**Finding the biaxial strain in its plane that gives BiSbTe2S (single layer) the film height I want**

The aim is to locate the biaxial strain in its plane for which the film height of BiSbTe2S (single layer) comes to 6.71 Å within 0.02 Å, using MACE-MPA-0+D3(BJ) in MACE 0.3.16. Runs are only possible at 0, +1.5, +3 and +4.5 %, so the answer has to come from one of those settings.

The first run, at 0 %, gives 6.86 Å. The first run used the setting at the very end of the range, and its result was too high, so the search continued with the settings on the only side left, beginning with +1.5 %. It gave 6.70 Å. This is close enough to the target of 6.71 Å, and the search ends after two runs. Between the runs, an interpolation puts the exact value of 6.71 Å at roughly +1.41 %.